Using PET-MAD-S 1.6 in UPET, we searched for the pressure giving a lattice parameter c of 5.70 Å for Ni2SiGe (P2_1/m), to within 0.01 Å. Only the settings 0, 2, 4, 6 and 8 GPa were accessible to the calculations.

Starting at 0 GPa, we obtained 5.77 Å. So far the value had been too high. As pressure usually shortens the lattice parameters, the search continued at 4 GPa, where the result was 5.70 Å. That result lay close enough to the target of 5.70 Å, so no further runs were made.